We want the biaxial strain in the (001) plane at which BaNi2As2 (I4/mmm) has a volume per atom of 19.525 Å³, give or take 0.010 Å³, and find it with PBEsol in VASP. The set of possible runs is fixed: 0, +0.75, +1.5 and +2.25 %.

Starting at 0 %, the result is 19.445 Å³.

The current value is too low. It is known that stretching a crystal usually gives it more volume, so +0.75 % is the sensible next step. The run at +0.75 % gives 19.522 Å³. That is close enough to the target of 19.525 Å³, and the search stops after two runs.